We look for a crystal among 10 crystals that contain indium whose band gap is 0.47 eV, to within 0.06 eV. Each candidate is calculated separately with WC, using GPAW. Structural relaxation was done beforehand, with r2SCAN.

The table below lists the mean atomic mass of each candidate, which is already known.

```
candidate,structure,mean atomic mass (u)
In4Sb3P,P-43m,107
Al5InAs6,Pm,58
GaInO3,C2/m,47
Y2AlIn3N6,Amm2,53
GaInSe2,R3m,86
Sc3In2N5,C2/m,43
ScGaIn2O6,P-6m2,44
InP,zinc blende,73
In3As2P,Imm2,88
GaIn4Sb5,Imm2,114
```

The choice is guided by earlier results for crystals that contain indium. In those, crystals with a higher mean atomic mass mostly show a smaller band gap.

The first candidate is In3As2P. Its band gap comes out as 0.00 eV. The result is below the target. We therefore choose a candidate with a lower mean atomic mass, namely Al5InAs6 (58 u), and obtain 1.20 eV. A straight line through the two latest points gives a mean atomic mass of about 76 u. The nearest candidate left is InP (73 u), which gives 0.46 eV. That meets the target of 0.47 eV, so the search stops with this crystal.